For Ba2TiSnO6 (P4/mmm), find the strain along [100] under uniaxial stress that gives a minimum direct gap of 2.890 eV, within 0.010 eV. Method PBEsol, program VASP 6.6.1. Runs are possible only at 0, +1, +2 and +3 %.

The first setting, +3 %, gives 2.695 eV. Too low at the first run, which used the outermost setting. The next run therefore uses +2 % and gives 2.769 eV. By a linear estimate the target lies at about +0.4 %. Next run at 0 %, the nearest setting: 2.889 eV. This is within tolerance, and the search ends after three runs.